This study searches among 11 crystals of space group P6_3/mmc for one with a Debye temperature of 2168 K, to within 20 K, calculating candidates one by one with PET-MAD-S 1.6 in UPET 0.3.1.

Earlier calculations provide the mean nearest-neighbour distance for every candidate. These values are collected in the following table.

<table>
<tr><th>candidate</th><th>mean nearest-neighbour distance (Å)</th></tr>
<tr><td>Zr2RuC</td><td>2.435</td></tr>
<tr><td>NaCuAs</td><td>2.605</td></tr>
<tr><td>CuAu2Sn3</td><td>2.699</td></tr>
<tr><td>Ti2SiN</td><td>2.231</td></tr>
<tr><td>NaAgAs</td><td>2.803</td></tr>
<tr><td>BaAgBi</td><td>3.150</td></tr>
<tr><td>NaAuAs</td><td>2.756</td></tr>
<tr><td>C</td><td>1.538</td></tr>
<tr><td>Ta4SiC3</td><td>2.263</td></tr>
<tr><td>AlW3C2</td><td>2.231</td></tr>
<tr><td>Ga2Mo</td><td>2.499</td></tr>
</table>

The search is guided by a trend seen in earlier results for crystals of space group P6_3/mmc, where a larger mean nearest-neighbour distance mostly comes with a lower Debye temperature.

Starting with Zr2RuC, we obtain 444 K. The value is below the target. The next candidate therefore has a smaller mean nearest-neighbour distance: C, at 1.538 Å, gives 2154 K. The result falls within the tolerance, so this crystal is the one sought, found after two runs.